**Using pressure to steer MgSnO2 (P4mm) toward a chosen mean nearest-neighbour distance**

The aim is to find the pressure at which MgSnO2 (P4mm) has a mean nearest-neighbour distance of 2.0608 Å, to within 0.0010 Å. The runs use RPBE+D3 in VASP. The settings available for the runs are 0, 2, 4 and 8 GPa, and no others.

First setting: 0 GPa. Result: 2.0759 Å. Our value is too high, and pressure usually brings the atoms closer together. The search therefore moves to 2 GPa, where we get 2.0677 Å. From the last two runs, a linear estimate points to 3.7 GPa. Rounding to the nearest available setting, we run at 4 GPa and obtain 2.0610 Å. This is within the tolerance, so the search ends here.